Search over pressure for NaCl (rock salt): the width of the top valence band should come to 0.94 eV within 0.02 eV. Calculations: PBEsol, the unnamed code. Only the settings -2, -1, 0, 0.3, 0.7, 1.5, 3, 5, 7.5 and 10 GPa are open for runs.

At 0 GPa the calculation gives 0.80 eV. Below target. To find the direction, a second run at 5 GPa: 1.01 eV. From a linear estimate, the target lies at about 3.33 GPa. Running the nearest setting, 3 GPa: 0.93 eV. This is within the tolerance, so the search ends.